# Search for the biaxial strain in the (001) plane that gives Al2Pt (antifluorite) the wanted volume per atom

Calculations with PBEsol (CP2K) were used to establish which biaxial strain in the (001) plane brings the volume per atom of Al2Pt (antifluorite) to 17.11 Å³, with a tolerance of 0.03 Å³. Runs are restricted to -2, -1, 0, +1 and +2 %.

A value of 17.40 Å³ is obtained in the first run, at +1 %.

Because stretching a crystal usually gives it more volume, a result that is too high points to -1 % as the next setting. That run gives 17.12 Å³. Since this is within the tolerance, no further runs are needed, and the search is complete after two runs.